## Progress report: share of Te replaced by S and the lattice parameter b of Ba2GeTe2Se2 (P2_1/m)

This part concerns Ba2GeTe2Se2 (P2_1/m). Using PBEsol calculations in SIESTA, I search for the share of Te replaced by S at which its lattice parameter b is 7.1254 Å, give or take 0.0030 Å. Runs are possible only at 0, 25, 50, 75 and 100 %, so the answer has to come from these settings.

I started at 25 %, which gives 7.1306 Å. This is too high. One run does not tell me which direction to go, so I made a second run at 50 %, which gives 7.1241 Å. That is close enough to the target of 7.1254 Å, and the search ends here. To reach exactly 7.1254 Å, the interpolated setting would be about 45.0 %.